## A search through crystals of space group P4/mmm for a given elastic constant C44

We search 9 crystals of space group P4/mmm for an elastic constant C44 of 125.7 GPa, within 4.0 GPa. Each candidate needs its own calculation. These use r2SCAN in the unnamed code.

Previous calculations provide the volume per atom for all candidates. They are listed in the following table.

\begin{tabular}{lr}
\hline
candidate & volume per atom (Å³) \\
\hline
AgPt & 16.2 \\
YCd4AsO4 & 16.8 \\
YInN2 & 13.8 \\
V2AlFe3 & 11.6 \\
YCd4SbO4 & 17.9 \\
YCd4PO4 & 16.4 \\
CaCuO2 & 11.6 \\
YCd4BiO4 & 18.3 \\
Sc2AlN3 & 10.5 \\
\hline
\end{tabular}

Earlier results for crystals of space group P4/mmm show a trend. Those with a larger volume per atom mostly have a lower elastic constant C44. We use this to choose the next candidate.

The first candidate is YCd4AsO4. Its elastic constant C44 comes out as 33.5 GPa. We are below the target. Next is V2AlFe3, with a smaller volume per atom of 11.6 Å³. Its result is 128.5 GPa. The value agrees with 125.7 GPa within the tolerance. So this crystal is the one we wanted.